# Finding a target minimum direct gap among crystals that contain sulfur

Calculations with WC in GPAW are used to identify which of 9 crystals that contain sulfur has a minimum direct gap of 0.94 eV, to within 0.04 eV. They are done one candidate at a time. The geometries entering these calculations come from an earlier relaxation with PBE.

The table below lists the candidates together with their mean atomic mass, which is already known.

```
candidate,mean atomic mass (u)
MgCd2Se2S (Imm2),73.2
NaLi4Tl3S4 (P-43m),66.0
Zn2SeS (P3m1),60.4
Pb3SeS2 (P-3m1),127.4
Sc2GeTe3S (Imm2),82.5
NaLi4Ag3S4 (P-43m),41.9
ZrSn3S8 (R-3m),58.7
Al2GaInS6 (R3),43.1
Zn5CdSeS5 (P3m1),56.5
```

Earlier results for crystals that contain sulfur show that those with a higher mean atomic mass mostly have a smaller minimum direct gap. This guides the choice of the next candidate.

We begin with ZrSn3S8, which gives 0.58 eV. This is too low, so a crystal with a lower mean atomic mass is chosen next: NaLi4Ag3S4, with a mean atomic mass of 41.9 u. It gives 0.92 eV. Since this is within the tolerance, this crystal is the one that was looked for.